**SnS2 (R-3m): finding the share of S replaced by Se that gives the wanted lattice parameter b**

I wanted the share of S replaced by Se at which SnS2 (R-3m) has a lattice parameter b of 3.70 Å, to within 0.01 Å. To find it, I ran MACE-MPA-0+D3(BJ) in MACE. Runs are possible at 0, 33.3, 66.7, 91.7 and 100 % and at no other settings.

The first run, at 0 %, gives 3.66 Å. Since the starting setting was already an extreme one and the result was too low, I could only move in one direction. The next run, with 66.7 %, gives 3.75 Å. A straight line through the last two runs reaches the target at about 29.6 %. The nearest setting available is 33.3 %, which gives 3.70 Å. That is within the tolerance, so the search ends here.